Matching a wanted maximum zone-centre phonon frequency without LO shift within crystals that contain sodium

Among 13 crystals that contain sodium, we seek one whose maximum zone-centre phonon frequency without LO shift equals 805.13 cm⁻¹ within 30.00 cm⁻¹, evaluating the candidates one after another with MACE-MPA-0 in MACE. For each candidate, the mean nearest-neighbour distance has already been calculated, and these values are collected in the following table.

| candidate | structure | mean nearest-neighbour distance (Å) |
|---|---|---|
| NaLaZr2O6 | Cm | 2.14 |
| Na2TaNbO6 | Fm-3m | 2.16 |
| NaMg14Ta | P-6m2 | 3.09 |
| Na2CdSiO4 | C222_1 | 1.89 |
| NaTi2BiO6 | P4/mmm | 2.10 |
| Na2SeO | P31m | 2.12 |
| NaAgSe | I4/mmm | 2.62 |
| NaLaTi2O6 | Imm2 | 2.03 |
| NaNbSe2 | P6_3/mmc | 2.72 |
| NaSbS2 | R-3m | 2.83 |
| NaCeO2 | I4_1/amd | 2.41 |
| NaLaBi | I4/mmm | 3.33 |
| NaMoS3 | cubic perovskite | 2.56 |

The choice of candidates was guided by earlier results for crystals that contain sodium, in which a larger mean nearest-neighbour distance mostly came with a lower maximum zone-centre phonon frequency without LO shift.

We begin with NaLaBi, which gives 127.20 cm⁻¹. This is too low, so a crystal with a smaller mean nearest-neighbour distance comes next: NaCeO2, whose mean nearest-neighbour distance is 2.41 Å. It gives 295.53 cm⁻¹. To raise the result, we choose a crystal with a smaller mean nearest-neighbour distance, Na2CdSiO4 at 1.89 Å, which gives 877.25 cm⁻¹. From the last two results, a linear estimate suggests a mean nearest-neighbour distance of about 1.95 Å. Among the remaining crystals, NaLaTi2O6 (2.03 Å) lies nearest and gives 801.59 cm⁻¹. This crystal therefore meets the target of 805.13 cm⁻¹, which completes the search after four runs.